Screening crystals of space group R3m for a chosen maximum zone-centre phonon frequency without LO shift

The search covers 9 crystals of space group R3m, with a maximum zone-centre phonon frequency without LO shift of 464.1 cm⁻¹, within 20.0 cm⁻¹, as the aim. One candidate at a time is calculated with PET-MAD-S 1.6 in UPET.

The table below lists the bulk modulus of every candidate, taken from earlier calculations.

| candidate | bulk modulus (GPa) |
|---|---|
| Al6GaAs7 | 68 |
| Mg2Cd4HgSe7 | 48 |
| Al4As3P | 71 |
| Hf2Nb2VC5 | 246 |
| Si5Sn3 | 64 |
| ZnSiAsP | 72 |
| Hg2AsI | 27 |
| Al5P3N2 | 105 |
| In2AsP | 60 |

The choice is guided by earlier results for crystals of space group R3m, in which the maximum zone-centre phonon frequency without LO shift is mostly higher where the bulk modulus is higher.

1. The search starts with Al6GaAs7, which gives 386.8 cm⁻¹.
2. The result is too low, which points to a higher bulk modulus. The next candidate is therefore Al5P3N2, with a bulk modulus of 105 GPa, and it gives 725.5 cm⁻¹.
3. A linear estimate from the last two results places the target near a bulk modulus of 76 GPa. The closest remaining candidate is ZnSiAsP (72 GPa), which gives 457.6 cm⁻¹.

The result meets the target of 464.1 cm⁻¹ within the tolerance, so this is the crystal sought.